### Matching a target minimum direct gap across crystals of three elements

Among 15 crystals of three elements, we look for one with a minimum direct gap of 4.20 eV within 0.20 eV. LAK calculations in VASP handle one candidate after the other. We take the crystal structures from relaxations carried out with PBEsol. Each candidate comes with a known mean atomic mass, listed below.

| candidate | structure | mean atomic mass (u) |
|---|---|---|
| NaBiTe2 | R-3m | 121.79 |
| YInN2 | Cmmm | 57.94 |
| K3TaO8 | I-42m | 35.52 |
| YAlO3 | Pnma | 32.78 |
| Y4GaN5 | R-3m | 49.54 |
| YSc5N6 | P2/m | 33.14 |
| AlIn2Sb3 | I-4m2 | 103.65 |
| GaTlTe2 | I4/mcm | 132.33 |
| AlGaO3 | R3c | 28.94 |
| Cd4Se3S | Pm-3m | 89.83 |
| Ta3VS10 | Pm | 65.31 |
| Li4NF | I4_1/a | 10.13 |
| Au3PS4 | Pmn2_1 | 93.77 |
| SrZrO3 | P4/mbm | 45.37 |
| Ga2InN3 | C2/m | 49.38 |

Among crystals of three elements, a higher mean atomic mass mostly goes with a smaller minimum direct gap, according to earlier results. The search uses this to pick candidates.

We start with AlGaO3, whose minimum direct gap comes out as 5.09 eV. To bring the value down, the next candidate is SrZrO3, with a higher mean atomic mass of 45.37 u. It gives 4.17 eV. With this result inside the tolerance, the search is complete.